### Finding the share of Ga replaced by Al at which GaInN2 (P3m1) reaches a target band gap

Target: a band gap of 0.69 eV for GaInN2 (P3m1), with a tolerance of 0.04 eV. We vary the share of Ga replaced by Al and calculate each case with r2SCAN in the unnamed plane-wave code. Any run has to use one of 0, 33.3, 66.7 and 100 %. Settings in between are not available.

The first calculation is at 66.7 %, and it gives 1.18 eV. That is too high. One run does not tell us which way to go, so we try 33.3 % next and get 0.95 eV. Good direction, not there yet. Going further to 0 % gives 0.67 eV. That is inside the tolerance. No further runs are needed. Between the runs, a setting of about 2.4 % would hit 0.69 eV exactly.